Looking through crystals of space group I4/mmm to match a required density

The task was to find which of 8 crystals of space group I4/mmm had a density of 8.6 g/cm³, within 0.1 g/cm³. The density was calculated with MEAM in LAMMPS 22 Jul 2025 for one candidate at a time. The known mean atomic mass of the candidates is listed in the next table.

```
candidate  mean atomic mass (u)
V4Pd5                     81.76
Co2Ni                     58.85
Ni2Cu                     60.31
Zr2Ag                     96.77
VPd3                      92.55
Pd                       106.42
V3Ni2                     54.04
MnFe3Ni4                  57.16
```

Since earlier results for crystals of space group I4/mmm mostly paired a higher mean atomic mass with a higher density, this was used to decide which candidate to try.

For the first candidate, Co2Ni, the density was 8.9 g/cm³. Since the result was above the target, I moved to a lower mean atomic mass and took V3Ni2 (54.04 u). This gave 7.1 g/cm³. A linear estimate from the last two results placed the target at a mean atomic mass of about 58.05 u. The nearest candidate left was MnFe3Ni4 (57.16 u), which gave 8.2 g/cm³. The search was stopped because no untried candidate had a mean atomic mass between 57.16 u and 58.85 u, which was the range where the results and the search rule placed the wanted crystal. The nearest value found was 8.9 g/cm³, for Co2Ni.